At which pressure does the density of CsLiAu2Cl6 (I-4m2) reach 4.757 g/cm³, within 0.040 g/cm³? I answer this question with calculations using r2SCAN in VASP. Calculations are available only at the following settings: 0, 1.5, 3 and 4.5 GPa.

The run at 0 GPa, with which I began, gives 4.263 g/cm³. The value so far is too low. Since pressure raises the density, I move to 3 GPa, which gives 4.774 g/cm³. This meets the target of 4.757 g/cm³ within the tolerance, which concludes the search.